### Search over pressure for a chosen lattice parameter a of MoC (P6_3/mmc)

Target: a lattice parameter a of 2.8849 Å for MoC (P6_3/mmc), within 0.0020 Å. Setting varied: pressure. Each run is calculated with r2SCAN+SOC in the unnamed plane-wave code. Calculations can be performed at 0, 4, 8 and 12 GPa only.

The first run, at 0 GPa, gives 2.9127 Å. The result is too high, and because pressure usually shortens the lattice parameters, the search moves to 4 GPa. This run gives 2.9007 Å. From the last two runs, a linear estimate places the target at about 9.3 GPa. At 8 GPa, the nearest setting available, the result is 2.8893 Å. The result moved toward the target but fell short, so the next run is at 12 GPa, further on. It gives 2.8784 Å. Between 8 GPa and 12 GPa the result passes the target of 2.8849 Å, but both values stay outside the tolerance and no further setting is available. The best result is 2.8893 Å, at 8 GPa. A straight line through the two results reaches the target at about 9.6 GPa.